**Adjustment of biaxial strain in the (10-10) plane to reach a specified mean nearest-neighbour distance for AlInO3 (R32)**

For AlInO3 (R32), the biaxial strain in the (10-10) plane yielding a mean nearest-neighbour distance of 1.960 Å to within 0.002 Å is sought. PBE calculations with GPAW are used for this purpose. Only the settings -3.6, -2.4, -1.2 and 0 % were accessible to the calculations.

A value of 1.993 Å results from the initial calculation at 0 %.

The value obtained so far was too high. Since stretching a crystal usually moves its atoms apart, the search was moved to -2.4 %, where 1.960 Å was obtained. The target of 1.960 Å is thus met within the tolerance, and no further runs were required.